The target for SiSe2 (C2) is an in-plane stress of -0.547 GPa, within 0.100 GPa. The setting to find is the biaxial strain in the (001) plane, and PET-OMAD-S calculations in UPET are used for it. The available settings are -2, -1, +1 and +2 %, and no others.

The first run, at -2 %, gives -1.001 GPa. We are too low at the moment. Since more stretching needs more tensile stress, -1 % is the sensible next step. It comes out at -0.531 GPa. That is within the tolerance, so the search stops here. If exactly -0.547 GPa is wanted, interpolation between runs points to about -1.03 %.